At which pressure does the minimum direct gap of Hf2SnO6 (P-3m1) reach 3.163 eV, within 0.007 eV? This is determined here through PBEsol calculations in ABINIT. Results can be obtained at 0, 2.5, 5, 7.5 and 10 GPa. Intermediate or additional settings are not available.

A first calculation is made at 0 GPa, with the result 3.071 eV. An extreme setting was used for the first run, and the resulting value fell short of the target. The remaining settings all lie on one side of it. Of these, 5 GPa came next and gave 3.145 eV. Because the previous step fell short, the search proceeds further, to 7.5 GPa. The value obtained is 3.179 eV. The search ends without a suitable setting. Settings 5 GPa and 7.5 GPa are adjacent and bracket the target of 3.163 eV, but both results fall outside the tolerance. Of the two, 7.5 GPa comes closest, at 3.179 eV. A straight line between them would meet the target near 6.3 GPa.